Which of 9 crystals that contain tungsten has a formation energy of -1.69 eV/atom, within 0.08 eV/atom? Candidates are calculated one by one with r2SCAN+rVV10 in the unnamed code.

Candidates with their known mean atomic mass:

```
candidate    structure  mean atomic mass (u)
WTe2               R3m                 146.3
WSe3              Cmcm                 105.2
LiWBiO6           Imma                  55.1
W2MoTe6           P3m1                 136.6
Nb2WMoSe6S2         Pm                  83.6
ZnWO4           I4_1/a                  52.2
SrMnWO6           P312                  46.9
PtWTe4            P2/m                 148.2
WMoO6           Pmn2_1                  47.0
```

Guide for the selection: in earlier results for crystals that contain tungsten, mean atomic masses and formation energies mostly rise together. Run 1, WSe3: 0.01 eV/atom. Result too high. Next candidate SrMnWO6, mean atomic mass 46.9 u, lower than before. Result -2.59 eV/atom. A straight line through the last two results puts the target at a mean atomic mass of about 67.1 u. Closest remaining: LiWBiO6 (55.1 u), giving -1.67 eV/atom. Match found after three runs: this is the crystal that was sought.